**Volume per atom among crystals of space group I4/mmm**

Among 11 crystals of space group I4/mmm, one with a volume per atom of 8.916 Å³, within 1.000 Å³, was sought. Candidates were calculated one after another with r2SCAN, using GPAW. Each candidate's mean atomic mass had been known before the search and is given here.

| candidate | mean atomic mass (u) |
|---|---|
| Sr2ZnN2 | 54 |
| C | 12 |
| ScAg3Cl4F2 | 55 |
| KCo2As2 | 61 |
| Ba2Sb | 132 |
| SrFe2P2 | 52 |
| W2Mo | 155 |
| Li2PdH4 | 18 |
| Cs2PdI6 | 126 |
| K2NiF4 | 30 |
| LaNi2B2C | 48 |

Earlier results for crystals of space group I4/mmm showed that those with a higher mean atomic mass mostly had a larger volume per atom, and this guided the choice of candidates.

1. The calculation for W2Mo, the starting candidate, gave 15.883 Å³.
2. The value lay above the target, so Cs2PdI6, with a lower mean atomic mass (126 u), followed. It gave 42.696 Å³.
3. Contrary to the rule of thumb, Cs2PdI6 gave a value further from the target. The mean atomic mass alone did not decide the outcome. Since the value exceeded the target, the next candidate was C, with a lower mean atomic mass of 12 u. Its result was 5.941 Å³.
4. Taking a linear estimate through the two latest results, the target corresponded to a mean atomic mass of about 21 u. Li2PdH4 came nearest with 18 u and gave 9.425 Å³.

With this result the crystal sought was found, and no further candidates were calculated.